Target mean nearest-neighbour distance for RbI (rock salt): search over pressure

At which pressure does the mean nearest-neighbour distance of RbI (rock salt) reach 3.75 Å, within 0.01 Å? Calculations with SevenNet-l3i5 in SevenNet answer this. The available settings are 0, 0.5, 1 and 1.5 GPa. Runs at other settings are not possible.

The first run, at 1.5 GPa, gives 3.60 Å.

So far the value is too low. Given that pressure usually brings the atoms closer together, 0.5 GPa is run next and produces 3.69 Å.

Drawing a straight line through the last two runs puts the target at about -0.17 GPa. The run at 0 GPa, nearest to it, gives 3.75 Å.

This meets the target 3.75 Å within the tolerance. The search ends here, after three runs.